The question is which share of B replaced by Al gives BN (wurtzite) a volume per atom of 6.889 Å³, to within 0.200 Å³, and it is answered by PBEsol calculations in VASP. Here the available settings are 0, 25, 50, 75 and 100 %, and results exist for no others.

We begin at 0 % and obtain 5.885 Å³. We started at one end of the available settings, and the value there is too low. Only the settings on the opposite side can help, so the next run uses 50 % and yields 8.101 Å³.

Taking the last two runs as points on a straight line puts the target at roughly 23 %. Running at 25 %, as near to that as the settings allow, gives 7.009 Å³. With this result inside the tolerance, the search is finished.

The table below lists every run described above, in the order in which it was carried out.

```
share replaced (%)  volume per atom (Å³)
0                                  5.885
50                                 8.101
25                                 7.009
```